### Search over biaxial strain in the (001) plane for a target in-plane stress in MnN (I-4m2)

At what biaxial strain in the (001) plane does the in-plane stress of MnN (I-4m2) come to 2.2 GPa, within 0.2 GPa? To answer this, we ran calculations with PBE in VASP 6.6.1 at a sequence of settings. The calculations could only be carried out at -1.5, -0.75, +0.75 and +1.5 %, so the answer has to be read from these settings.

Our starting point was −1.5 %, where the calculation gave −2.1 GPa. Since more stretching needs more tensile stress, and the value found so far was too low, the search shifted to +0.75 %, where the result was 1.1 GPa. The last two runs, joined by a straight line, point to about +1.52 %. At +1.5 %, the nearest setting we could use, the calculation gave 2.3 GPa. That is close enough to the target of 2.2 GPa, and no further runs were needed.